**Selecting from crystals that contain phosphorus by minimum direct gap**

The task is to find, among 11 crystals that contain phosphorus, one whose minimum direct gap is 3.1 eV to within 0.1 eV. Each candidate is calculated in turn with PBE0 in Quantum ESPRESSO 7.5. The structures used here had already been relaxed with another method, PBEsol.

To guide the search we use the mean atomic mass, already known for each candidate and listed below.

```
candidate         mean atomic mass (u)
Al6PN5 (P31m)                       22
RuP2 (Pnnm)                         54
Sr3PCl3 (Pm-3m)                     57
Mg3PCl3 (Pm-3m)                     30
BP (zinc blende)                    21
B6PN5 (P31m)                        14
Ca3PCl3 (Pm-3m)                     37
Ca3P2 (P-3m1)                       36
OsP2 (Pnnm)                         84
BPS4 (I-4)                          28
FeP2 (Pnnm)                         39
```

For crystals that contain phosphorus, earlier results give a useful rule: the mean atomic mass and the minimum direct gap mostly move in opposite directions, so a higher mean atomic mass points to a smaller minimum direct gap. We let this guide the search.

1. For Mg3PCl3, our first candidate, the calculation gives 4.1 eV.
2. The result is above the target, so the next candidate should have a higher mean atomic mass. We take RuP2, whose mean atomic mass is 54 u, and get 2.5 eV.
3. The linear estimate gives a mean atomic mass of about 45 u. The nearest candidate left is FeP2, whose mean atomic mass is 39 u, and its result is 2.4 eV.
4. This is a reminder that mean atomic mass is only a guide. The result for FeP2 went the wrong way, and the search goes on. We fell short, so next comes Ca3P2, whose mean atomic mass of 36 u is lower. Its result is 3.1 eV.

This crystal meets the target of 3.1 eV within the tolerance, so it is the one we were looking for. The search took four runs.